The question here is which of 13 point defects in crystals that contain lithium has a substitution energy of 5.306 eV to within 0.200 eV. We calculate the substitution energy candidate by candidate with r2SCAN, using VASP 6.6.1.

The change in volume per atom of each candidate is known from earlier calculations and is listed below.

| candidate | crystal structure | defect | change in volume (%) |
|---|---|---|---|
| Li | bcc | Zr-doped, cell of 54 atoms | -0.892 |
| LiZrAlPd | F-43m | Na-doped, cell of 32 atoms | 1.150 |
| LiZnP | half-Heusler | Pb-doped, cell of 48 atoms | 4.164 |
| LiBC | P6_3/mmc | Zn-doped, cell of 54 atoms | 3.191 |
| Li8AlGa3Rh4 | P-43m | Cd-doped, cell of 32 atoms | 2.032 |
| LiIO3 | P6_3 | Cd-doped, cell of 30 atoms | 6.282 |
| LiGa2Ni | Heusler | Ru-doped, cell of 32 atoms | 1.401 |
| LiInO2 | I4_1/amd | Mn-doped, cell of 32 atoms | 2.322 |
| KLiNb2O6 | C2 | Ti-doped, cell of 30 atoms | -1.504 |
| Li2TaSbO6 | R3 | Ti-doped, cell of 40 atoms | -0.503 |
| Li2WSnO6 | R3 | Hg-doped, cell of 40 atoms | 3.863 |
| Li2MgSi | P-43m | Pt-doped, cell of 32 atoms | -1.607 |
| LiNbO3 | R3c | Cr-doped, cell of 40 atoms | -1.281 |

Among point defects in crystals that contain lithium, a larger change in volume per atom has mostly gone together with a higher substitution energy in earlier results. This trend guides which candidate we try next.

Calculating Zr-doped Li first, we find a substitution energy of 2.029 eV. Since the value is too low, the next candidate should have a larger change in volume per atom. We chose Zn-doped LiBC, with 3.191 %, and found 5.272 eV. The result falls within the tolerance, so this is the crystal the search was after.